### Screening crystals that contain magnesium for a wanted elastic constant C12

We are looking among 16 crystals that contain magnesium for one with an elastic constant C12 of 50.6 GPa, to within 4.0 GPa. Each candidate is calculated separately with PBE in VASP.

For each candidate, the volume per atom is known from earlier calculations and is given in the following table.

| candidate | structure | volume per atom (Å³) |
|---|---|---|
| Mg3Cd3SeS5 | P3m1 | 25.19 |
| CaLi2MgP2O8 | P-3 | 10.69 |
| MgZnGa4O8 | F-43m | 10.81 |
| MgMnO2 | P3m1 | 12.95 |
| Mg2SnSe3 | P-3m1 | 23.34 |
| Mg4Te2SeS | P3m1 | 29.43 |
| MgF2 | fluorite | 10.32 |
| MgZnGe2O6 | R3 | 10.22 |
| Ba2MgTeO6 | Fm-3m | 13.83 |
| MgSc2SiO6 | P-6m2 | 11.01 |
| PrMgCd2 | Heusler | 25.16 |
| MgZnTe2 | P3m1 | 31.99 |
| MgZnCd2Se4 | I-4 | 27.39 |
| MgSc | CsCl type | 23.28 |
| MgS | zinc blende | 23.05 |
| MgGeSn2O6 | R3 | 12.70 |

To pick candidates we lean on earlier results for crystals that contain magnesium: those with a larger volume per atom mostly have a lower elastic constant C12. We start with MgZnCd2Se4, which gives 40.8 GPa. Below target, so we go to Mg3Cd3SeS5, whose volume per atom is smaller at 25.19 Å³. Result: 43.8 GPa. Too low. The next candidate is Mg2SnSe3, with a smaller volume per atom of 23.34 Å³, and it gives 34.8 GPa. With Mg2SnSe3 we went further from the target instead of closer. The volume per atom clearly does not decide everything, but we continue. Since we fell short, we look for a smaller volume per atom. MgSc, at 23.28 Å³, gives 42.3 GPa. To bring the value up we choose a smaller volume per atom: Ba2MgTeO6 has 13.83 Å³ and gives 79.8 GPa. A straight line through the last two results puts the target at a volume per atom of about 21.19 Å³. Of the candidates left, MgS comes nearest (23.05 Å³), and it gives 48.6 GPa. That is close enough to 50.6 GPa, and this crystal is the one we were after.